### Screening films with (11-20) faces that contain arsenic for a target electron affinity

The question was which of 15 films with (11-20) faces that contain arsenic had an electron affinity of 3.986 eV, within 0.070 eV. The electron affinity was calculated with PBEsol in Quantum ESPRESSO, one candidate at a time.

Values of the mean nearest-neighbour distance, known for each candidate from earlier work, are given in the table below.

| candidate | crystal structure | film | mean nearest-neighbour distance (Å) |
|---|---|---|---|
| CdAs2O6(11-20) | P-31m | 7.3 Å | 1.844 |
| GaIn4SbAs4(11-20) | R3m | 8.6 Å | 2.588 |
| Ga5Sb2As2P(11-20) | R3m | 4.1 Å | 2.415 |
| CaAlAs(11-20) | P3m1 | 4.0 Å | 2.600 |
| AlInAsP(11-20) | R3m | 10.2 Å | 2.430 |
| AlGa3As3P(11-20) | R3m | 9.9 Å | 2.401 |
| Ga5As4P(11-20) | R3m | 6.0 Å | 2.413 |
| In2AsN(11-20) | P3m1 | 5.8 Å | 2.237 |
| GaTlAsP(11-20) | P3m1 | 10.2 Å | 2.450 |
| TaAs(11-20) | WC type | 6.8 Å | 2.560 |
| AlAs(11-20) | wurtzite | 12.0 Å | 2.435 |
| Al3In2As3P2(11-20) | R3m | 6.1 Å | 2.421 |
| K4ZnAs2(11-20) | R-3m | 8.5 Å | 2.821 |
| AlIn2As3(11-20) | P3m1 | 4.2 Å | 2.501 |
| In3As2P(11-20) | P3m1 | 4.2 Å | 2.541 |

Previous results had indicated that, among films with (11-20) faces that contain arsenic, a larger mean nearest-neighbour distance usually meant a smaller electron affinity, and candidates were chosen with this in view.

Starting with Ga5As4P(11-20), the calculation gave 4.894 eV.

The result exceeded the target, and a candidate with a larger mean nearest-neighbour distance was chosen, CaAlAs(11-20) at 2.600 Å. This gave 3.165 eV.

A linear estimate from the last two results placed the target near a mean nearest-neighbour distance of 2.511 Å. The closest remaining candidate was AlIn2As3(11-20), with 2.501 Å, which gave 3.670 eV.

By a linear estimate through the last two results, the target lay at a mean nearest-neighbour distance of about 2.439 Å. Of those not yet calculated, AlAs(11-20), at 2.435 Å, came closest. It gave 3.930 eV.

With this, the crystal in question had been found, and the search concluded.